Biaxial strain in the (001) plane as a handle on the mean nearest-neighbour distance of Na2Se (antifluorite)

What we want is the biaxial strain in the (001) plane at which Na2Se (antifluorite) has a mean nearest-neighbour distance of 2.995 Å, give or take 0.002 Å. To find it, we run SevenNet-0 calculations in SevenNet 0.13.0. Before guessing, remember that the setting can only be 0, +1, +2 and +3 %, because those are the runs we are able to do.

Starting with 0 %, the result is 2.982 Å. We are too low at this point. The physics helps here: stretching a crystal usually moves its atoms apart. So we move to +1 %, and that gives 2.995 Å. Here the result is inside the tolerance, and the search is done after two runs.